The strain along [010] under uniaxial stress at which TiO2 (C2/m) has a mean nearest-neighbour distance of 1.856 Å (tolerance 0.001 Å) is determined from a series of r2SCAN calculations with VASP. Calculations are available only at -3, -2, -1 and 0 %.

The first run, at -3 %, gives 1.844 Å. The result is too low. The next setting, -2 %, was taken on the side indicated by the fact that stretching a crystal usually moves its atoms apart. It gave 1.848 Å. The straight line through the previous two results meets the target at roughly 0.0 %, so the next run is at 0 %, the closest setting available. It gives 1.856 Å. This is within the tolerance of the target, and the search ends.